Tuning the density of In4As3P (R3m) through the biaxial strain in the (0001) plane

We now ask at which biaxial strain in the (0001) plane the density of In4As3P (R3m) reaches 5.096 g/cm³, to within 0.020 g/cm³, and we answer this with calculations using PET-OMat-S in UPET 0.3.1. The only settings at which we can run the calculation are 0, +1.5, +3 and +4.5 %.

The first run, at +4.5 %, gives 4.821 g/cm³.
We know that stretching a crystal usually lowers its density. With the current value too low, this points us toward +1.5 %, and the run there gives 5.035 g/cm³.
If we draw a straight line through the last two results, it meets the target at roughly +0.6 %. We therefore run at 0 %, the closest setting available, and obtain 5.146 g/cm³.
The neighbouring settings 0 % and +1.5 % give results on either side of the target of 5.096 g/cm³, yet neither falls within the tolerance. The closer of the two is 0 %, with 5.146 g/cm³, and a straight line between the two results would reach the target at about +0.7 %.